### Germanium vacancies: selection of a crystal with a given defect formation energy

Among 11 germanium vacancies, a crystal with a defect formation energy of 3.4 eV ± 0.4 eV is sought. Candidates are calculated one after another using VASP at the PBEsol level. The outward shift of the neighbours of each candidate is known from earlier calculations and is listed below.

| candidate | crystal structure | defect | mean outward shift of neighbours (Å) |
|---|---|---|---|
| ZnCu2GeS4 | I-42m | Ge vacancy, cell of 31 atoms | -0.14 |
| HfTiGe2O8 | Immm | Ge vacancy, cell of 35 atoms | 0.21 |
| Mg2GeSnN4 | Pc | Ge vacancy, cell of 31 atoms | 0.24 |
| Pt2SiGe | Pmma | Ge vacancy, cell of 31 atoms | -0.03 |
| Fe3Ge | Cu3Au type | Ge vacancy, cell of 31 atoms | -0.05 |
| Ge6Te3SeS2 | P1 | Ge vacancy (site 5 of 6), cell of 23 atoms | 0.00 |
| Si3GeSnC3 | P3m1 | Ge vacancy, −1.5% biaxial strain in the (0001) plane, cell of 31 atoms | -0.40 |
| TiGeO4 | I4_1/a | Ge vacancy, cell of 23 atoms | 0.16 |
| Si4GeC3 | Pm | Ge vacancy (site 2 of 2), cell of 31 atoms | -0.29 |
| MgTi2GeO6 | R3 | Ge vacancy, cell of 39 atoms | 0.08 |
| GeSb2Te4 | – | Ge vacancy, sheet, cell of 27 atoms | -0.29 |

Earlier results for germanium vacancies show that those with a larger outward shift of the neighbours mostly have a higher defect formation energy. This is used to guide the choice of candidates.

A first calculation for the Ge vacancy in GeSb2Te4 gave a defect formation energy of 1.5 eV. As the last result is too low, the Ge vacancy in ZnCu2GeS4, with a larger outward shift of the neighbours (-0.14 Å), was calculated next and gave 3.3 eV. With this result inside the tolerance, the search among the crystals was concluded after two runs.